## Finding the strain along a shortest lattice vector under uniaxial stress for a target band gap in Ge2SeS (single layer)

The goal is a band gap of 1.492 eV for Ge2SeS (single layer), within 0.002 eV. The setting varied is the strain along a shortest lattice vector under uniaxial stress. Calculations use HSE06 in VASP. The calculations start from structures that had already been relaxed with PBEsol. Calculations are restricted to the settings 0, +1, +2 and +4 %.

The starting setting is 0 %. The calculated value there is 1.511 eV. The first run used the setting at one end of the range, and its value is too high. Only settings on one side of it remain. The next run uses +2 %. It gives 1.485 eV. A straight line through the last two runs reaches the target at about +1.5 %. The nearest available setting is +1 %. The run at +1 % gives 1.496 eV. Between +1 % and +2 % there is no further setting to try. The target of 1.492 eV falls between their two results, but both miss the tolerance. The best available setting is +1 %, which gives 1.496 eV. A linear estimate puts the target at roughly +1.4 %.